At which biaxial strain in the (100) plane does Ta2NbSi6 (C222) have a strain normal to the plane of −0.3 %, within 0.1 %? The calculations below, done with PBE in GPAW 26.7.0, answer this. Runs are possible only at -1.6, -0.8, +0.8 and +1.6 %.

The first run, at +1.6 %, gives −0.6 %.

The value so far is too low. Since a crystal that is stretched in a plane usually gets thinner across it, the next run was +0.8 %, which gave −0.3 %.

The result is within the tolerance. The search is finished after two runs.